Mo2Te3Se (P3m1): band gap as a function of biaxial strain in the (0001) plane

The aim was to find the biaxial strain in the (0001) plane at which the band gap of Mo2Te3Se (P3m1) reached 0.920 eV, within 0.009 eV. This was determined by calculations with HSE06 in VASP 6.6.1. Structural relaxation had been carried out separately, with rev-vdW-DF2, prior to these calculations. No settings other than -1, -0.5, 0, +0.5 and +1 % could be used for the runs.

Starting at -0.5 %, the calculation gave a value of 1.081 eV. This was higher than the target. A single result did not show in which direction to move, so the calculation was repeated at 0 %, which gave 1.056 eV. Although the previous step moved towards the target, it fell short, and a run at +0.5 % followed. The result was 1.008 eV. From a linear estimate based on the last two runs, the target was expected at about +1.42 %. The next run, at +1 %, gave 0.917 eV. This met the target of 0.920 eV within the tolerance, and no further runs were made.